This record asks which of 8 crystals that contain barium has an effective hole mass of 1.5 mₑ, to within 0.1 mₑ. The effective hole mass is calculated for one candidate at a time with PBE in Quantum ESPRESSO.

The candidates and their minimum direct gaps, as obtained in earlier calculations, are as follows:

| candidate | minimum direct gap (eV) |
|---|---|
| BaO (rock salt) | 2.14 |
| Ba4NaSb3O (I4/mcm) | 0.94 |
| Ba2TaBiO6 (Fm-3m) | 2.73 |
| Ba2SrTi3O9 (Pm) | 2.80 |
| BaCaTi2O6 (Amm2) | 2.66 |
| Ba3ZnP2S (P4/mmm) | 0.86 |
| BaTi2SnO6 (I4mm) | 2.42 |
| BaSrHf2O6 (Fm-3m) | 3.70 |

Among crystals that contain barium, a larger minimum direct gap has mostly gone with a larger effective hole mass in earlier results. The search used this as a guide. Starting with BaTi2SnO6, the calculated effective hole mass is 1.2 mₑ. With the result too low, the next choice is Ba2SrTi3O9, which has a larger minimum direct gap (2.80 eV). The calculation gives 1.5 mₑ. This crystal meets the target within the tolerance, and the search finished after two runs.